### Choosing one of the crystals that contain fluorine by its density

My aim was to find a crystal among 16 crystals that contain fluorine with a density of 2.42 g/cm³, allowing a deviation of 0.08 g/cm³. Each candidate was calculated separately with vdW-DF2 in SIESTA 5.4.2.

The table below lists the mean atomic mass of each candidate, which was already known.

| candidate | mean atomic mass (u) |
|---|---|
| CdSnF6 (R-3) | 43.14 |
| CsF (rock salt) | 75.95 |
| BaClF (P4/nmm) | 63.93 |
| ScF3 (ReO3 type) | 25.49 |
| CaClF (P4/nmm) | 31.51 |
| RbKCd2F6 (Fm-3m) | 46.34 |
| RbKZn2F6 (Fm-3m) | 36.93 |
| YF3 (ReO3 type) | 36.48 |
| SrClF (P4/nmm) | 47.36 |
| LiInTl2F6 (Fm-3m) | 64.45 |
| RbKCa2F6 (Fm-3m) | 31.87 |
| NaIO2F2 (Cmcm) | 36.65 |
| RbKMg2F6 (Fm-3m) | 28.72 |
| Cs2SiF6 (Fm-3m) | 45.32 |
| Li2ZnCdF6 (R3) | 30.57 |
| InF3 (ReO3 type) | 42.95 |

Earlier results for crystals that contain fluorine show that those with a higher mean atomic mass mostly have a higher density. I used this to guide my choice. For CdSnF6, the first candidate, I got a density of 4.71 g/cm³. Since the result was above the target, I moved to a lower mean atomic mass and tried RbKMg2F6 (28.72 u), which gave 3.38 g/cm³. Because the result was too high, I looked for a lower mean atomic mass and chose ScF3 at 25.49 u. I got 2.45 g/cm³. I took this crystal as the answer, having made three runs.